## Which share of Mg replaced by Hg brings MgCdSeS (P3m1) to the wanted density

At which share of Mg replaced by Hg does MgCdSeS (P3m1) reach a density of 4.47 g/cm³, within 0.10 g/cm³? I worked this out with PET-OMat-S calculations in UPET. Runs are possible at 0, 25, 50, 75 and 100 % and at no setting in between.

I started at 50 %, which gave 5.09 g/cm³. Too high, but with only one run I couldn't tell which way to move. A second run at 0 % gave 3.88 g/cm³.

From a linear estimate through the last two runs, the target should be at about 24 %. At 25 %, the nearest available setting, the result was 4.50 g/cm³. With that, the target of 4.47 g/cm³ is met within the tolerance, and the search is done.

Below is a table of all the runs described above, in the order I made them.

```
share replaced (%)  density (g/cm³)
50                             5.09
0                              3.88
25                             4.50
```